The aim here is to find the biaxial strain in the (0001) plane at which K2BrCl (R-3m) has a volume per atom of 35.466 Å³, within 0.060 Å³. The volume per atom was calculated with PBE in Quantum ESPRESSO. Runs could be performed only at -1.6, -0.8, 0, +0.8 and +1.6 %.

Starting at +0.8 %, we obtain 35.218 Å³. Our value is too low. We know that stretching a crystal usually gives it more volume, so the next setting to try is +1.6 %, and it yields 35.498 Å³. The result falls within the tolerance, which completes the search after two runs. Between the runs, an interpolated estimate for exactly 35.466 Å³ is about +1.509 %.